Selecting from sulfur-doped crystals that contain bromine by maximum gap near the Fermi level

Aim of this series: pick out, from 9 sulfur-doped crystals that contain bromine, a crystal with a maximum gap near the Fermi level of 2.64 eV within 0.10 eV, calculating one candidate at a time with PBEsol in GPAW. Known from previous calculations, the distance to the site's neighbours of the candidates was as follows.

| candidate | crystal structure | defect | mean distance to neighbours (Å) |
|---|---|---|---|
| Cs2BrCl | P4/mmm | S-doped, +1.2% biaxial strain in the (001) plane, cell of 32 atoms | 3.8677 |
| CdIBr | – | S-doped, sheet, cell of 36 atoms | 2.4945 |
| Rb2IBr | P4/mmm | S-doped, cell of 32 atoms | 3.3967 |
| CsRbIBr | P4/mmm | S-doped, cell of 32 atoms | 3.5991 |
| Cs2IBr | I4/mmm | S-doped, −0.8% biaxial strain in the (001) plane, cell of 32 atoms | 3.7735 |
| Sr2H2BrCl | P4mm | S-doped, cell of 24 atoms | 3.2907 |
| CsBrF4 | Immm | S-doped, cell of 24 atoms | 1.7881 |
| Li2BrCl | Imma | S-doped, cell of 32 atoms | 2.6069 |
| Ge4P2BrCl | – | S-doped, sheet, cell of 32 atoms | 2.3198 |

Guide for the choice: in earlier results for sulfur-doped crystals that contain bromine, those with a larger distance to the site's neighbours mostly also had a larger maximum gap near the Fermi level.

1. The search began with S-doped Cs2BrCl. Result: 3.71 eV.
2. Result too high. Moved to a smaller distance to the site's neighbours with S-doped Sr2H2BrCl (3.2907 Å): 2.70 eV.

The value fell within the tolerance, so the search ended with this crystal.